**Adjustment of thickness of a film with (100) faces to meet an electron affinity specification for Sc2GeTe3Se (Imm2)**

To find the thickness of a film with (100) faces that brings the electron affinity of Sc2GeTe3Se (Imm2) to 4.07 eV (within 0.01 eV), a series of PBE calculations was run in VASP. Only the following settings can be checked: 5.8, 8.7, 11.6 and 14.5 Å.

A first calculation at 14.5 Å returns 4.24 eV. Too high at the extreme setting means every candidate left lies on one side of it. The next run uses 8.7 Å and returns 4.17 eV. Right direction, but short of the target. Going on to 5.8 Å gives 4.07 eV. Since this is within tolerance, the search ends after three runs.